# Biaxial strain in the (100) plane needed for a given band gap in PbBiClO2 (Cmcm)

The aim is to find the biaxial strain in the (100) plane at which PbBiClO2 (Cmcm) has a band gap of 1.94 eV, within 0.01 eV. Method: TPSS in VASP. All geometries come from an earlier relaxation with PBEsol. The search is limited to -3, -2, -1 and 0 %, as runs at other settings are not possible.

The search starts at 0 %, with a result of 2.05 eV. Starting at the extreme setting left a value that is too high. Every remaining setting lies on one side. The next run uses -2 % and gives 1.94 eV. That result is close enough to 1.94 eV. The search stops after two runs.